Among 13 crystals that contain indium, I searched for one whose band gap is 0.28 eV to within 0.06 eV. Each candidate was calculated separately with PBE in SIESTA. The table below gives the formation energy of each candidate, taken from earlier calculations.

```
candidate          formation energy (eV/atom)
Ga3InN4 (P-43m)                       -0.3999
Al3Ga2InP2N4 (Cm)                     -0.5444
In3Sb2P (P3m1)                        -0.1216
ScAl2InN4 (P3m1)                      -1.1395
YScIn2N4 (I4/mmm)                     -0.9158
MgZnIn4O8 (F-43m)                     -1.7017
Al3In5P4N4 (P3m1)                     -0.2109
In6Sb3As2P (Cm)                       -0.0016
In2CS (R3m)                            0.2275
In8Sb3As5 (Pm)                        -0.1806
AlIn3As2P2 (Pm)                       -0.3143
Al2InBN4 (Pm)                         -0.8225
AlIn2AsP2 (I-4m2)                     -0.3446
```

To choose among the candidates, I rely on earlier results for crystals that contain indium, which show that those with a higher formation energy mostly have a smaller band gap.

1. My first calculation was for In6Sb3As2P. It gave 0.00 eV.
2. Since the value falls short of the target, I took Al3In5P4N4, whose formation energy is lower at -0.2109 eV/atom. The result was 0.00 eV.
3. To bring the value up, I picked AlIn2AsP2, with a lower formation energy (-0.3446 eV/atom), and got 0.81 eV.
4. A straight line through the last two results puts the target at a formation energy of about -0.2571 eV/atom. Of the remaining candidates, AlIn3As2P2 comes nearest (-0.3143 eV/atom), and it gave 0.39 eV.

None of the candidates met the target of 0.28 eV. From the search rule and the results of four runs, I expect the wanted crystal to have a formation energy between -0.3143 eV/atom and -0.2109 eV/atom. No untried candidate lies in that interval. My closest result is 0.39 eV, for AlIn3As2P2.